Worked exercise: using MACE-MPA-0 in MACE 0.3.16, determine the pressure for which the volume per atom of TiO2 (P4_2/mnm) equals 10.55 Å³ to within 0.02 Å³. Runs are available at 0, 2.5, 5 and 7.5 GPa only, so the answer must be sought among these settings.

The opening run is made at 0 GPa, and it returns 10.68 Å³. Our value is too high at this stage. Since pressure lowers the volume per atom, the next setting to try is 5 GPa, and it gives 10.42 Å³. A straight line through the last two runs reaches the target at about 2.5 GPa. The nearest available setting is 2.5 GPa, which gives 10.55 Å³. That result is close enough to the target of 10.55 Å³, and the search ends after three runs.